## Tuning the band gap of CaPbF4 (R-3m) by biaxial strain in the (0001) plane

The aim is to find the biaxial strain in the (0001) plane at which CaPbF4 (R-3m) has a band gap of 5.90 eV, to within 0.01 eV. Calculations were carried out with HSE06@PBE in GPAW 26.7.0. All calculations start from structures relaxed with PBEsol. The setting may take the values -2, -1, 0, +1 and +2 % and no others.

The first run, at -1 %, gives 5.80 eV. Being below the target, the first value does not by itself indicate how to proceed, so +1 % is tried next and gives 5.90 eV. The result is within the tolerance, so no further runs are needed. The search required two runs in total.